At which pressure does ThFe2 (cubic Laves) have a volume per atom of 16.841 Å³, within 0.080 Å³? The calculations below, done with r2SCAN in VASP 6.6.1, answer this. Runs are possible only at 0, 3, 6, 9 and 12 GPa.

At 12 GPa, the first run gives 15.739 Å³. The value so far is too low. Since pressure lowers the volume per atom, the next run was 9 GPa, which gave 16.063 Å³. The last two runs give a linear estimate of about 1.8 GPa. The next run is at 3 GPa, the nearest setting, and gives 16.877 Å³. The result is within the tolerance. The search is finished after three runs.